Screening of crystals that contain lithium for effective hole mass

The task is to identify which of 9 crystals that contain lithium has an effective hole mass of 0.8 mₑ, within 0.1 mₑ. The effective hole mass is calculated for one candidate at a time with PBE in CP2K. The table below lists the band gap of each candidate, as known from earlier calculations.

| candidate | structure | band gap (eV) |
|---|---|---|
| RbLiTa2O6 | R3m | 2.780 |
| LiGaSe2 | I-42d | 1.923 |
| LiTaO3 | P4/mbm | 2.454 |
| Li2Al2Se3S | Pm | 1.005 |
| Li2Ta2PbO7 | I4/mmm | 2.237 |
| LiSbS3 | R3c | 0.496 |
| Li4Zn4AsP3 | P-43m | 1.042 |
| Li4SiGeO6 | Cm | 4.015 |
| KLi6BiO6 | R-3m | 1.364 |

Previous results for crystals that contain lithium suggest that a larger band gap is mostly accompanied by a larger effective hole mass. The next candidate is chosen on this basis.

1. For KLi6BiO6, the first candidate, the calculated effective hole mass is 1.8 mₑ.
2. Since the result exceeds the target, the next candidate should have a smaller band gap. This is LiSbS3 (0.496 eV), which gives 0.9 mₑ.

The crystal sought has thus been found after two runs.